### Screening crystals that contain calcium for a chosen density

I look among 11 crystals that contain calcium for one with a density of 7.803 g/cm³, to within 0.200 g/cm³. Each candidate is calculated in turn with PBEsol in SIESTA 5.4.2. I already have the mean atomic mass for each of them:

```
candidate	mean atomic mass (u)
Ca2Ge3Pb3 (P-4m2)	114.96
CaCdF4 (R-3m)	38.08
CaTi2PbO6 (P4/mmm)	43.90
Ca3Mg3N4 (P2/m)	24.92
KCaHfNbO6 (F-43m)	44.66
Ca3Zr2O7 (I4/mmm)	34.56
Ca2ZrTaO6 (P4/mmm)	44.83
CaMoO3 (cubic perovskite)	36.80
CaMn2CdBi4 (Pmm2)	137.29
CaCl2 (rutile)	36.99
Ca2PCl (R-3m)	36.65
```

Among crystals that contain calcium, a higher mean atomic mass has mostly gone with a higher density in earlier results, so I let the mean atomic mass guide my choice.

First candidate: Ca3Zr2O7. Its density comes out as 4.087 g/cm³.

Below target, so I go to Ca2Ge3Pb3, with a higher mean atomic mass of 114.96 u, and get 7.748 g/cm³.

It matches 7.803 g/cm³ within the tolerance, so this is the crystal I wanted.